This search covers 8 crystals that contain aluminium. The target is a band gap of 1.668 eV, within 0.070 eV. PBE+D3 calculations in PySCF are run for one candidate at a time. The crystal structures were relaxed beforehand with PBEsol. The table below lists the mean atomic mass of each candidate, which is already known.

```
candidate      structure  mean atomic mass (u)
AlN             wurtzite                  20.5
AlInP2             P-4m2                  50.9
Al2GaIn3As6        P-4m2                  76.5
AlIn6Sb4P3           R3m                  92.6
AlCuBi2P2             C2                  95.1
Al3SbAs2            P3m1                  58.8
AlAs         zinc blende                  51.0
Al2GaIn3Sb6        P-4m2                  99.9
```

Earlier results indicate a rule for crystals that contain aluminium. Those with a higher mean atomic mass mostly show a smaller band gap. The search relies on this rule. The first candidate is AlIn6Sb4P3. Its band gap comes out as 0.000 eV. The value is below the target. The next candidate needs a lower mean atomic mass. Al3SbAs2 has 58.8 u and gives 0.731 eV. The result falls short of the target. So we choose AlInP2, whose mean atomic mass is lower at 50.9 u. Its result is 1.695 eV. This matches the target of 1.668 eV within the tolerance. It is the crystal that was sought.